We look among 8 crystals of space group C2/m for one with a band gap of 4.60 eV, within 0.10 eV. Each candidate is calculated separately with revPBE+D3 in SIESTA 5.4.2. Previous calculations have already given the volume per atom of all candidates, summarised below.

| candidate | volume per atom (Å³) |
|---|---|
| Na2CO3 | 12.09 |
| BiI | 41.49 |
| AlGaO3 | 10.05 |
| Ga4GeO8 | 11.35 |
| Al2O3 | 9.45 |
| Al4GeO8 | 10.08 |
| In4GeO8 | 13.69 |
| Ga2O3 | 10.92 |

For crystals of space group C2/m, earlier results suggest a simple rule: a larger volume per atom usually means a smaller band gap. We let this rule steer the search. The first candidate is Al4GeO8, and its band gap comes out as 3.69 eV. With the value too low, the next choice is Al2O3, which has a smaller volume per atom of 9.45 Å³ and gives 4.63 eV. The search ends here, since this is the crystal we wanted.